Using r2SCAN in the unnamed code, we search for the biaxial strain in the (001) plane at which SiGe5N8 (Cc) has a density of 5.08 g/cm³, to within 0.01 g/cm³. Calculations are available only at -2.4, -1.6, -0.8 and 0 %.

The calculation at -2.4 %, the starting point, gives 5.13 g/cm³.

The value so far is too high. Since stretching a crystal usually lowers its density, the next run used -0.8 %, which gave 5.02 g/cm³.

Drawing a straight line through the last two results gives about -1.67 % for the target. At -1.6 %, the nearest setting available, the result is 5.08 g/cm³.

With this, the search for 5.08 g/cm³ is complete after three runs.